**Formation energy across crystals of space group I-42m: finding a suitable candidate**

The task is to find which of 11 crystals of space group I-42m has a formation energy of -3.15 eV/atom, within 0.10 eV/atom. The formation energy is computed with PBEsol in GPAW 26.7.0, one candidate at a time.

From earlier calculations, the mean nearest-neighbour distance of each candidate is already known:

```
candidate,mean nearest-neighbour distance (Å)
SrZrAl2O6,1.9811
Cs2HgSnTe4,3.0319
LaTi2O6,1.9974
Ag3AsSe4,2.4725
AlAgHg2Te4,2.6964
NaLaZr2O6,2.1704
Au3AsSe4,2.5214
LiMg2AlSe4,2.4618
Cu3AsSe4,2.3796
SrAl2PbO6,2.0039
ZrHf2SnSe8,2.6197
```

We rely on a trend seen earlier for crystals of space group I-42m: where the mean nearest-neighbour distance is larger, the formation energy is mostly higher as well. This helps decide which candidate comes next.

Run 1: ZrHf2SnSe8, giving -0.92 eV/atom. To bring the value down toward the target, we try a smaller mean nearest-neighbour distance. SrAl2PbO6, at 2.0039 Å, gives -2.36 eV/atom. Since the value is too high, the next choice is SrZrAl2O6, whose mean nearest-neighbour distance of 1.9811 Å is smaller. It yields -3.09 eV/atom. That result is within the tolerance, so this crystal is the one sought.